Calculations with GPAW, using PBE, are employed to determine the pressure at which the minimum direct gap of Rb2CdPbCl6 (P4/mmm) equals 2.159 eV to within 0.030 eV. Before these calculations, the structures were relaxed using PBEsol. Calculations are, however, available only at 0, 1.5, 3 and 4.5 GPa, so the answer must be drawn from these settings alone.

A first calculation at 3 GPa produces 1.993 eV. As the value is below the target and the direction is not yet known, a second point is taken at 1.5 GPa, giving 2.178 eV. With the target met to within the tolerance, nothing further is required. The runs, interpolated, suggest that 2.159 eV itself corresponds to approximately 1.65 GPa.